A search is made among 13 crystals that contain selenium for a maximum zone-centre phonon frequency without LO shift of 278 cm⁻¹, within 6 cm⁻¹. One candidate at a time is calculated, with PET-OMat-S in UPET 0.3.1.

The candidates, with their known mean atomic mass:

```
candidate,mean atomic mass (u)
MgCuSe2 (Pmn2_1),61.45
Ti3SeS2 (P-6m2),47.78
Mg2Ge2Te3Se (P4/mmm),81.96
Ba2CuTeSe6 (I4/m),93.96
Hg2SeS (I-42d),128.05
ErTlSe2 (R-3m),132.40
Cd6Te2SeS3 (P3m1),92.07
TeSeO6 (Pmma),37.82
Cu2HgSiSe4 (I-4),83.96
Hg5SeS4 (I-4m2),121.02
GaCu2AgSe4 (I-42m),77.57
Hg6Te2SeS3 (P3m1),136.16
ZnCd2SeS2 (I-4m2),72.22
```

Previous results for crystals that contain selenium indicate that a higher mean atomic mass mostly comes with a lower maximum zone-centre phonon frequency without LO shift. Candidates were chosen with this in mind.

1. A first calculation, for GaCu2AgSe4, gives 227 cm⁻¹.
2. Below target, so the next candidate has a lower mean atomic mass: MgCuSe2 at 61.45 u, giving 276 cm⁻¹.

The crystal sought has been found.